In this exercise, we search 9 crystals of space group R3 that contain oxygen for one with a band gap of 5.48 eV, to within 0.10 eV. Each candidate is calculated separately with PBE0 in VASP 6.6.1. The atomic positions and cell shapes were relaxed with PBEsol first.

For every candidate, the mean atomic mass is known in advance. Here are the values:

```
candidate	mean atomic mass (u)
KLiNb2O6	32.8
ZrTiZn2O6	36.6
Li2TaNbO6	38.4
Mg2TiSiO6	22.1
Sc3AlO6	25.8
V2InTlO6	51.7
YGa3O6	39.4
ScAl2GaO6	26.5
ZrTiCd2O6	46.0
```

To choose the next candidate, we use a trend seen in earlier results for crystals of space group R3 that contain oxygen: those with a higher mean atomic mass mostly have a smaller band gap.

The first candidate is ScAl2GaO6, and its band gap comes out as 7.30 eV.

We need a lower result, which points to a higher mean atomic mass. ZrTiCd2O6, with 46.0 u, gives 4.56 eV.

From a linear estimate based on the last two runs, the target should lie at a mean atomic mass near 39.5 u. The closest candidate left is YGa3O6, with 39.4 u. Its result is 5.42 eV.

That is close enough to the target of 5.48 eV, so the search ends with this crystal after three runs.